Target for CsHgBr3 (cubic perovskite): mean nearest-neighbour distance of 3.009 Å, tolerance 0.001 Å. The setting varied is strain along [111] under uniaxial stress. Calculations use PET-MAD-S 1.6 in UPET. The available settings are -3, -2, -1 and 0 %, and no others can be run.

The first calculation, at 0 %, returns 3.029 Å.

Current result: too high. Because stretching a crystal usually moves its atoms apart, −1 % is the setting to try next. The run gives 3.022 Å.

The last two runs put the target at about −2.9 % on a straight line. The closest setting, −3 %, gives 3.009 Å.

Close enough to the target of 3.009 Å. Search finished.

Below is each run from this entry, listed in the order it was made.

| strain (%) | mean nearest-neighbour distance (Å) |
|---|---|
| 0 | 3.029 |
| −1 | 3.022 |
| −3 | 3.009 |